To find the share of Te replaced by S that gives CuPtTe2 (P4/mmm) a volume per atom of 16.022 Å³ (within 0.300 Å³), I ran SevenNet 0.13.0 with SevenNet-l3i5 at several settings. The calculations can only be done at 0, 25, 50, 75 and 100 %, so those are the values to pick from.

I began with a run at 75 %. It came out at 17.020 Å³. That is too high. One run doesn't tell which way to go, so I ran a second one at 25 %. It gave 19.922 Å³. A linear estimate from the last two runs puts the target near 92 %. I used 100 %, the closest setting available. The result was 15.909 Å³. This lies within the tolerance of the target. The search took three runs.